Which of the films that contain cadmium reaches a target ionisation energy

Which of 12 films that contain cadmium has an ionisation energy of 5.839 eV, within 0.040 eV? We calculate the ionisation energy candidate by candidate with PBEsol in GPAW. We first relax all structures with r2SCAN and then run the calculations on them.

We take the band gap of each candidate from earlier calculations and collect it in the table below.

\begin{tabular}{lrrr}
\hline
candidate & crystal structure & film & band gap (eV) \\
\hline
CsCdBr3(10-10) & P6\_3/mmc & 19.8 Å & 2.9 \\
HgCdTe2(11-20) & R3m & 9.4 Å & 1.0 \\
CdTiO3(10-11) & R-3 & 17.4 Å & 2.6 \\
KCdSb(100) & P4/nmm & 19.2 Å & 0.3 \\
Cd4TeSeS2(010) & Cm & 10.7 Å & 1.4 \\
CdSeO4(100) & Pmn2\_1 & 13.1 Å & 2.0 \\
BeCd4Te3Se2(010) & Cm & 8.6 Å & 1.6 \\
MgCd2Te2Se(010) & Cm & 11.2 Å & 1.6 \\
ZnCdO2(11-20) & P3m1 & 8.4 Å & 0.7 \\
ZnBeCdSe3(11-20) & P3m1 & 7.9 Å & 2.0 \\
Cd3TeSeS(100) & Imm2 & 4.4 Å & 1.8 \\
MgCd5SeS5(10-10) & P31m & 12.4 Å & 1.8 \\
\hline
\end{tabular}

For films that contain cadmium, earlier results link a larger band gap with a higher ionisation energy in most cases. The next choice relies on this. We start with CdTiO3(10-11). The calculation gives 6.174 eV. To lower the result, we pick ZnBeCdSe3(11-20), whose band gap is smaller at 2.0 eV. The calculation gives 5.819 eV. This crystal matches the target of 5.839 eV, and the search stops after two runs.